The biaxial strain in the (110) plane giving a mean nearest-neighbour distance of 2.6145 Å ± 0.0030 Å for Y3InC (Pm-3m) is sought. Runs are made with r2SCAN in GPAW 26.7.0. Only the settings -2.4, -1.2, 0, +1.2 and +2.4 % are available for calculation.

The search begins at +2.4 %, which gives 2.6761 Å. The value so far is too high. Since stretching a crystal usually moves its atoms apart, the next setting was taken on the side this indicates: 0 %, which gave 2.6601 Å.

Right direction, too short a step. A run further on, at −2.4 %, gives 2.6135 Å. This falls within the tolerance, so no further settings were tried.

A record of all runs, in chronological order, is given below.

| strain (%) | mean nearest-neighbour distance (Å) |
|---|---|
| 2.4 | 2.6761 |
| 0 | 2.6601 |
| −2.4 | 2.6135 |